# Screening of crystals of two elements for a target value of maximum zone-centre phonon frequency without LO shift

Among 12 crystals of two elements, a crystal with a maximum zone-centre phonon frequency without LO shift of 211.7 cm⁻¹ ± 20.0 cm⁻¹ is sought. Candidates are calculated one after another using GPAW at the PBE+D3(BJ) level. The following values of volume per atom were taken from earlier calculations on the candidates.

\begin{tabular}{lrr}
\hline
candidate & structure & volume per atom (Å³) \\
\hline
GaAs & R-3m & 23.5 \\
BP & zinc blende & 11.5 \\
HgSe & wurtzite & 29.6 \\
MoSe2 & R3m & 19.6 \\
TiS2 & CdI2 type & 17.9 \\
InS & P6\_3/mmc & 26.1 \\
CdTe & wurtzite & 34.3 \\
MgCl2 & R-3m & 22.0 \\
GaP & zinc blende & 20.7 \\
NiBr2 & R-3m & 23.2 \\
AlN & wurtzite & 10.5 \\
ZnAg & CsCl type & 15.2 \\
\hline
\end{tabular}

For crystals of two elements, earlier results indicate that the maximum zone-centre phonon frequency without LO shift is mostly lower where the volume per atom is larger. The candidates are chosen on this basis.

Starting with MoSe2, a value of 346.8 cm⁻¹ was obtained. To bring the value down, the search moved to a larger volume per atom: NiBr2, with 23.2 Å³, gave 205.3 cm⁻¹. This is within the tolerance of the target, so this crystal is the one sought, and the search was ended after two runs.